At which thickness of a film with (111) faces the band gap of Cs2GeCl6 (Fm-3m) reaches 3.440 eV, within 0.020 eV, is determined below by a series of HSE06@PBE calculations in GPAW. Geometries were taken from a prior relaxation with LDA. The available runs are restricted to the settings 5.7, 11.4, 17.1 and 22.8 Å.

A first calculation at 5.7 Å gives 3.803 eV.

Because the initial run was made at the extreme setting and its value was too high, the search could continue in one direction only. At 11.4 Å the value is 3.580 eV.

Since the last step did not go far enough, the setting is advanced to 17.1 Å, which yields 3.488 eV.

Moving further in the same direction, to 22.8 Å, gives 3.439 eV, since the previous step was insufficient.

This lies within the tolerance, and the search is complete after four runs.

For reference, the complete sequence of runs is tabulated below.

<table>
<tr><th>thickness (Å)</th><th>band gap (eV)</th></tr>
<tr><td>5.7</td><td>3.803</td></tr>
<tr><td>11.4</td><td>3.580</td></tr>
<tr><td>17.1</td><td>3.488</td></tr>
<tr><td>22.8</td><td>3.439</td></tr>
</table>